Among 11 crystals of space group C222, the aim is to find one with a band gap of 6.2 eV, within 0.2 eV. The band gap is calculated with HSE06@PBE in GPAW 26.7.0, one candidate at a time. Before these calculations, all structures had been relaxed with r2SCAN. The candidates and their known mean atomic masses are listed below.

```json
[
  {"candidate": "Al6SbAs4P", "mean atomic mass (u)": 51.2},
  {"candidate": "ZnCd3PbTe4Se", "mean atomic mass (u)": 119.9},
  {"candidate": "Si2SnO6", "mean atomic mass (u)": 30.1},
  {"candidate": "Hf3SnO8", "mean atomic mass (u)": 65.2},
  {"candidate": "ZrSi2O6", "mean atomic mass (u)": 27.0},
  {"candidate": "ZnBe2Cl6", "mean atomic mass (u)": 32.9},
  {"candidate": "Hf2GeO6", "mean atomic mass (u)": 58.4},
  {"candidate": "HfSi2O6", "mean atomic mass (u)": 36.7},
  {"candidate": "ZnBe2Br6", "mean atomic mass (u)": 62.5},
  {"candidate": "Si2GeO6", "mean atomic mass (u)": 25.0},
  {"candidate": "ZnBe2F6", "mean atomic mass (u)": 21.9}
]
```

For crystals of space group C222, the band gap has mostly decreased as the mean atomic mass increased in earlier results. The choice of the next candidate follows this pattern.

For the first candidate, ZnBe2Br6, the band gap is 4.9 eV.

The target lies above this value. The next crystal should have a lower mean atomic mass, and Al6SbAs4P, at 51.2 u, is chosen. Its result is 1.8 eV.

With Al6SbAs4P, the value moved away from the target instead of toward it. The mean atomic mass does not account for everything. The search is continued. Since the result is too low, a candidate with a lower mean atomic mass is chosen. ZnBe2F6 has a mean atomic mass of 21.9 u and gives 8.4 eV.

Fitting a straight line through the last two results points to a mean atomic mass of about 31.7 u. ZnBe2Cl6 is the closest candidate left, at 32.9 u, and gives 6.3 eV.

This crystal meets the target of 6.2 eV within the tolerance. Four runs were needed in total.